## Screening point defects in crystals that contain aluminium for a target substitution energy

This search looks for a crystal with a substitution energy of 1.082 eV, within 0.100 eV, among 9 point defects in crystals that contain aluminium. The substitution energy is calculated with HSE06 in the unnamed code, one candidate at a time.

The table below gives the known change in volume per atom of each candidate. The values are taken from earlier calculations.

```
candidate,crystal structure,defect,change in volume (%)
MnAl12,Im-3,"Co-doped, cell of 52 atoms",0.10
Al4Bi2O9,Pbam,"Sb-doped, cell of 30 atoms",-0.53
TaAl3,I4/mmm,"Hg-doped, cell of 36 atoms",1.32
Al3Ru4Mo,I4/mmm,"Ir-doped, cell of 32 atoms",0.11
CaAl2Ni3,P6/mmm,"Ba-doped, cell of 36 atoms",1.84
AlPt,P2_13,"Ga-doped, cell of 32 atoms",1.01
AlCu,C2/m,"Cd-doped, cell of 30 atoms",1.42
Al2O3,R-3c,"Ru-doped, cell of 70 atoms",1.06
TiTaAl2,P4/mmm,"Ga-doped, cell of 32 atoms",-0.16
```

Earlier results cover point defects in crystals that contain aluminium. They show that a larger change in volume per atom mostly comes with a higher substitution energy. The workflow uses this to pick candidates. Candidate one is Cd-doped AlCu. It yields 0.511 eV. Since the value is too low, the next crystal needs a larger change in volume per atom. Ba-doped CaAl2Ni3 has a change in volume per atom of 1.84 %. Its calculated value is 1.089 eV. The target of 1.082 eV is met by this crystal. The search stops after two runs.